## Finding the biaxial strain in the (0001) plane that gives Zn2Cd2SeS3 (P3m1) the wanted mean nearest-neighbour distance

We want to find the biaxial strain in the (0001) plane at which Zn2Cd2SeS3 (P3m1) has a mean nearest-neighbour distance of 2.406 Å, within 0.001 Å. The runs are done with PBEsol in the unnamed plane-wave code. Keep in mind that calculations are available only at 0, +0.5, +1 and +1.5 %, so the answer has to be one of these settings.

The calculation at 0 % comes out at 2.400 Å.

So far the result is too low. Recall that stretching a crystal usually moves its atoms apart. Following that, we try +0.5 % next and obtain 2.403 Å.

A straight line through the last two runs reaches the target at about +1.00 %. The nearest available setting is +1 %, which gives 2.406 Å.

This is within the tolerance, so the search stops here.